Tuning the lattice parameter b of InCu7O4 (C2/m) by share of O replaced by N

The share of O replaced by N is sought at which InCu7O4 (C2/m) has a lattice parameter b of 5.8884 Å, with a tolerance of 0.0070 Å. Calculations with MACE-MPA-0 in MACE 0.3.16 decide the question. Only the settings 0, 8.33, 12.5 and 25 % can be computed.

Run 1: at 12.5 %, result 5.8683 Å. Result below target, direction unknown. Second run at 8.33 %: 5.8902 Å. The tolerance is met, and no further runs are needed. The search took two runs.